NbRuN2 (P4/mmm): setting the Fermi velocity with the pressure

Using PBEsol in SIESTA 5.4.2, we look for the pressure that brings the Fermi velocity of NbRuN2 (P4/mmm) to 4.043 ×10⁵ m/s, with a tolerance of 0.010 ×10⁵ m/s. Before these calculations, all structures were relaxed with PBE. The available settings are limited to 0, 3, 6, 9 and 12 GPa.

Our first try is at 9 GPa, which gives 4.091 ×10⁵ m/s.

Too high so far. To see which way the value moves, we make a second run at 6 GPa, which gives 4.040 ×10⁵ m/s.

This lies within the tolerance around the target of 4.043 ×10⁵ m/s, and the search stops after two runs.